The task is to find, among 8 crystals that contain antimony, a crystal with a bulk modulus of 42.7 GPa to within 1.0 GPa. Each candidate is calculated in turn with LAK in VASP.

The table below gives the volume per atom of each candidate, taken from earlier calculations.

```
candidate	structure	volume per atom (Å³)
InSb	zinc blende	37.53
Al3Sb2As	P3m1	28.30
Ca3SbAs	Pmm2	37.14
Al4SbAs3	Pmm2	25.22
AlSb	zinc blende	30.77
Al4Sb3As	P-43m	28.85
Al4SbAs3	P-43m	25.25
AlSb	wurtzite	30.78
```

Among crystals that contain antimony, a larger volume per atom has mostly gone with a lower bulk modulus in earlier results, which helped direct the search.

1. We begin with Al4Sb3As, which gives 56.5 GPa.
2. The value exceeds the target, so the next candidate has a larger volume per atom. This is Ca3SbAs, with 37.14 Å³, and it gives 31.0 GPa.
3. The value falls short of the target, so the next candidate has a smaller volume per atom. This is AlSb (wurtzite), with 30.78 Å³, and it gives 52.2 GPa.

The guiding rule, applied to the results gathered so far, narrows the volume per atom of the wanted crystal to the range from 30.78 Å³ to 37.14 Å³. None of the candidates left to try falls within it, so the screening stops short of its aim, the nearest value being the 52.2 GPa found for AlSb (wurtzite).